At what thickness of a film with (100) faces does the mean nearest-neighbour distance of TiMo (Cmmm) come to 2.5500 Å, within 0.0010 Å? To find out, calculations were run with PBEsol in the unnamed code. Calculations are available only at the settings 4.7, 6.3, 7.8 and 9.4 Å.

The initial run is made at 6.3 Å and gives 2.5534 Å. Since the result is too high and its dependence on the setting is not yet known, a second calculation is made at 7.8 Å, giving 2.5668 Å. The value moved away from the target. The search therefore turns to the other side, and a run at 4.7 Å gives 2.5501 Å. The run at 4.7 Å gives 2.5501 Å, which is close enough to 2.5500 Å. The search ends after three runs.

The following table summarizes every run in the order in which it was performed.

\begin{tabular}{lr}
\hline
thickness (Å) & mean nearest-neighbour distance (Å) \\
\hline
6.3 & 2.5534 \\
7.8 & 2.5668 \\
4.7 & 2.5501 \\
\hline
\end{tabular}